Among 10 crystals that contain sulfur, we seek one whose minimum direct gap equals 0.72 eV within 0.07 eV, evaluating the candidates one after another with r2SCAN in GPAW 26.7.0. The formation energy of each candidate is known from earlier calculations and is listed in the following table.

```
candidate    structure  formation energy (eV/atom)
Ge2Bi2S5            Cm                      -0.299
Mg3HgS4           P3m1                      -1.314
ZnCu2SnSe3S         P1                      -0.504
ZnPbS2             R3m                      -0.726
Cd5SeS4             Cm                      -0.804
Ag3AsS4          I-42m                      -0.155
Al2GaInS6        P-6m2                      -0.724
GaBiTeS2          Imm2                      -0.367
GePb3S4         P4/mmm                      -0.506
MgIn4CdS8        F-43m                      -0.953
```

The choice of candidates was guided by earlier results for crystals that contain sulfur, in which a higher formation energy mostly came with a smaller minimum direct gap. We begin with Ge2Bi2S5, which gives 0.80 eV. With the result too high, the search moves to Ag3AsS4, whose formation energy of -0.155 eV/atom is higher, and obtains 0.78 eV. This crystal therefore meets the target of 0.72 eV, which completes the search after two runs.